# Finding the pressure that gives Sr2TiSnO6 (Pmm2) the wanted volume per atom

At which pressure does the volume per atom of Sr2TiSnO6 (Pmm2) reach 12.755 Å³, within 0.030 Å³? To answer this, we ran PET-OMat-S calculations in UPET. Keep in mind that results exist only at 0, 2.5, 5 and 7.5 GPa.

A first calculation at 0 GPa comes out at 13.193 Å³. The value so far is too high. Since pressure lowers the volume per atom, the next setting to try is 2.5 GPa, which gives 12.958 Å³. From the last two runs, a linear estimate gives roughly 4.7 GPa. The next run is at 5 GPa, the nearest available, and gives 12.749 Å³. That counts as a match for the target, and the search ends here after three runs.